## Biaxial strain in the (0001) plane as a control of the in-plane stress in ScZnInO4 (R3m)

Using PET-OMAD-S in UPET 0.3.1, we search for the biaxial strain in the (0001) plane at which ScZnInO4 (R3m) has an in-plane stress of -7.242 GPa, to within 0.600 GPa. Calculations are available only at -2, -1, +1 and +2 %.

A first run at +2 % returns 5.512 GPa.
It is known that more stretching needs more tensile stress. As the result was too high, the search moved to -1 % and obtained -3.487 GPa.
A straight line through the two most recent points meets the target near -2.3 %. The run at -2 %, the nearest possible setting, yields -7.273 GPa.
This value falls within the tolerance, and no further runs are needed.